A target substitution energy among tin-doped crystals

Among 10 tin-doped crystals, which one reaches a substitution energy of 6.166 eV within 0.300 eV? The substitution energy is calculated for a single candidate at a time, using r2SCAN in the unnamed code. The following table summarises what earlier calculations tell us about the distance to the site's neighbours of each candidate.

```
candidate   crystal structure                      defect  mean distance to neighbours (Å)
YIr2Si2                I4/mmm  Sn-doped, cell of 25 atoms                             2.59
CaAl2O4                P2_1/m  Sn-doped, cell of 28 atoms                             2.16
GeO2                 P4_2/mnm  Sn-doped, cell of 48 atoms                             2.01
NbAl10Mo                  R-3  Sn-doped, cell of 48 atoms                             2.88
Ti3AlC                  Pm-3m  Sn-doped, cell of 35 atoms                             2.99
GaCd2AgTe4              I-42m  Sn-doped, cell of 32 atoms                             2.91
Ba3Nb2O8                 R-3m  Sn-doped, cell of 26 atoms                             1.95
Nb2WSi3C6                P3m1  Sn-doped, cell of 48 atoms                             2.35
ZrHf2Ti2N5               C2/m  Sn-doped, cell of 30 atoms                             2.22
InPd3                  I4/mmm  Sn-doped, cell of 32 atoms                             2.83
```

Among tin-doped crystals, a larger distance to the site's neighbours has mostly gone together with a lower substitution energy in earlier results. This helps us decide which candidate to try. The first candidate is Sn-doped CaAl2O4, and its substitution energy comes out as 6.754 eV. The result is above the target, so we pick a crystal with a larger distance to the site's neighbours. Sn-doped ZrHf2Ti2N5, at 2.22 Å, gives 6.329 eV. So this is the crystal in question, and no further candidates need to be checked.